Finding a crystal with a chosen band gap among crystals of space group Cm

Here we search 11 crystals of space group Cm for a band gap of 0.5 eV within 0.1 eV. We run PBE calculations in Quantum ESPRESSO, one candidate after the other.

Earlier calculations provide the formation energy for all candidates, listed here.

```
candidate      formation energy (eV/atom)
Zn5Cd3Se3S5                        -0.693
AlGa5PN5                           -0.435
Rb6ScAlO6                          -1.926
Y2In3BP6                           -0.383
AlGaIn3As2P3                       -0.325
Mg3ZnCdO5                          -2.033
AlGa4InSb6                         -0.152
Hf2Ta3MoC6                         -0.650
Al4GaIn3As2P6                      -0.415
ScAlGa2N4                          -0.719
AlGa2N3                            -0.773
```

Earlier results for crystals of space group Cm suggest a trend: a higher formation energy usually comes with a smaller band gap. The choice of candidates follows this trend. Our first calculation is for ScAlGa2N4, with a result of 1.5 eV. The result is above the target, so the next candidate should have a higher formation energy. We take AlGa4InSb6, whose formation energy is -0.152 eV/atom, and get 0.0 eV. From the last two results, a straight line suggests a formation energy of roughly -0.341 eV/atom. Among the candidates still open, AlGaIn3As2P3 is closest with -0.325 eV/atom. It gives 0.5 eV. So this crystal fits the target within the tolerance, and we stop here.